The mean nearest-neighbour distance of MoSiGe (I4mm) depends on the strain along [110] under uniaxial stress. We look for the strain along [110] under uniaxial stress at which it equals 2.609 Å, within 0.001 Å. All runs use PET-OMAD-S in UPET. Only the settings 0, +1.5, +3 and +4.5 % are available for the calculations.

A first calculation at 0 % yields 2.617 Å.

The first setting lies at the end of the range. Its value is too high. So the search continues on the one side that is left, with +3 %. This gives 2.605 Å.

From the last two points, a straight line predicts the target at roughly +2.0 %. We choose +1.5 %, which is closest. The result is 2.611 Å.

No available setting meets the tolerance. The target 2.609 Å falls between the results for +1.5 % and +3 %, which are neighbours. We report +1.5 % as the closest, giving 2.611 Å. Linear interpolation puts the target near +2.0 %.